For TaNbIn2O8 (P2), the biaxial strain in the (010) plane is sought at which the static permittivity equals 18.35 within a tolerance of 0.09. The calculations are done with r2SCAN in the unnamed plane-wave code. A run may be performed at each of the settings -1.5, -0.75, 0, +0.75 and +1.5 %, but at no other setting.

Starting at +0.75 %, the calculation gives 18.81. The value is too high, but the direction in which to move is not yet known. A second run is therefore made at +1.5 %, giving 19.41. A linear estimate from the last two results places the target at about +0.18 %. The closest setting available, 0 %, gives 18.32. This is within the tolerance, and the search ends here.